### Search among crystals that contain titanium for a specified minimum direct gap

A crystal with a minimum direct gap of 0.53 eV, within 0.07 eV, was searched for among 12 crystals that contain titanium. To this end, the minimum direct gap was computed with GPAW, using LDA, for one candidate at a time. Prior to these calculations, all structures were relaxed at the PBE+D3(BJ) level. The mean atomic mass of each candidate, which is already known, is listed in the following table.

<table>
<tr><th>candidate</th><th>mean atomic mass (u)</th></tr>
<tr><td>TiPtS4 (P2/m)</td><td>61.9</td></tr>
<tr><td>CaTiCl2O2 (Pmm2)</td><td>31.8</td></tr>
<tr><td>Ti2AsPCl2 (Pm)</td><td>45.4</td></tr>
<tr><td>TiCdCl2O2 (Pmm2)</td><td>43.9</td></tr>
<tr><td>TiCdCl6 (C2)</td><td>46.6</td></tr>
<tr><td>TiBr2F2 (Cmmm)</td><td>49.1</td></tr>
<tr><td>TiSO (P-4m2)</td><td>32.0</td></tr>
<tr><td>Ti2CO2 (I-4m2)</td><td>27.9</td></tr>
<tr><td>TiCu2P2Cl2 (Fmm2)</td><td>44.0</td></tr>
<tr><td>ZrHfTiS6 (P3m1)</td><td>56.7</td></tr>
<tr><td>TiZnCl2O2 (Pmm2)</td><td>36.0</td></tr>
<tr><td>Hf3TiS8 (P-3m1)</td><td>70.0</td></tr>
</table>

Earlier results for crystals that contain titanium show that those with a higher mean atomic mass mostly have a smaller minimum direct gap. This trend was used to guide the choice of candidates.

Initially, TiZnCl2O2 was calculated, and its minimum direct gap was found to be 2.13 eV.

This result is too high, so a crystal with a higher mean atomic mass was chosen next: TiPtS4, whose mean atomic mass is 61.9 u. It gave 0.27 eV.

Fitting a straight line to the last two results pointed to a mean atomic mass of about 58.3 u. Next was ZrHfTiS6, with 56.7 u, the nearest available. Result: 0.32 eV.

This result is too low, so a crystal with a lower mean atomic mass was chosen next: TiBr2F2, whose mean atomic mass is 49.1 u. It gave 0.54 eV.

Agreement within the tolerance was thereby obtained, and the search among the crystals was ended after four runs.